**A search through films that contain molybdenum for a wanted density of states near the Fermi level**

The question in this part is which of 10 films that contain molybdenum has a density of states near the Fermi level of 0.52 states/eV per atom, within 0.03 states/eV per atom, where the density of states near the Fermi level is calculated for one candidate at a time with PBEsol in the unnamed code. The following table summarises the mean nearest-neighbour distance of each candidate as known from earlier calculations.

| candidate | crystal structure | film | mean nearest-neighbour distance (Å) |
|---|---|---|---|
| Ti4MoN5(100) | C2/m | 12.9 Å | 2.01 |
| TaMo3N4(10-10) | P-3m1 | 7.4 Å | 2.11 |
| Nb2Mo5B14(11-20) | – | 11 Å, Nb at the surface | 1.94 |
| IrMo(10-10) | R-3m | 5.5 Å | 2.64 |
| FeMoSi2(001) | P2_1 | 4.7 Å | 2.38 |
| TaMoCN(11-20) | P-6m2 | 9.0 Å | 2.05 |
| WMo3C4(100) | Imm2 | 4.3 Å | 2.06 |
| Al3Ru4Mo(100) | I4/mmm | 6.4 Å | 2.55 |
| CrFe2MoSi4(001) | – | 9 Å, Cr at the surface | 2.35 |
| CoRu3Mo3(11-20) | R3m | 4.0 Å | 2.43 |

For films that contain molybdenum, earlier results indicate that a larger mean nearest-neighbour distance usually goes together with a higher density of states near the Fermi level. This helped in deciding which candidate to try.

1. The first candidate is FeMoSi2(001), whose density of states near the Fermi level comes out as 0.89 states/eV per atom.
2. Because the last result is too high, WMo3C4(100) was taken next, as its mean nearest-neighbour distance of 2.06 Å is smaller, and the calculation gives 0.69 states/eV per atom.
3. As this is too high, a crystal with a smaller mean nearest-neighbour distance was needed, so Nb2Mo5B14(11-20) (mean nearest-neighbour distance of 1.94 Å) came next and gave 0.44 states/eV per atom.
4. A linear estimate from the last two results places the target near a mean nearest-neighbour distance of 1.98 Å. Among the candidates left, Ti4MoN5(100) is closest at 2.01 Å, and its result is 0.43 states/eV per atom.
5. Against the rule of thumb, Ti4MoN5(100) moved the result further from the target, which shows that the mean nearest-neighbour distance alone does not decide the outcome, and the search goes on. Since the result is too low, I chose a crystal with a larger mean nearest-neighbour distance next, namely TaMoCN(11-20) (2.05 Å), and it gives 0.51 states/eV per atom.

This meets the target of 0.52 states/eV per atom within the tolerance, so the search ends with this crystal after five runs.